The mean nearest-neighbour distance of InN (wurtzite) as a function of the strain along [1-100] under uniaxial stress

At which strain along [1-100] under uniaxial stress does the mean nearest-neighbour distance of InN (wurtzite) reach 2.158 Å, within 0.001 Å? We answer this with a series of PBEsol+D3 calculations in SIESTA 5.4.2. Because the runs could be performed only at -1.5, 0, +1.5 and +3 %, the search for the wanted value is restricted to these settings.

The search opens with a run at +1.5 %, which gives 2.167 Å.

The value so far was too high. Because stretching a crystal usually moves its atoms apart, the next run used −1.5 %, which gave 2.158 Å. The result falls within the tolerance, which ends the search after two runs.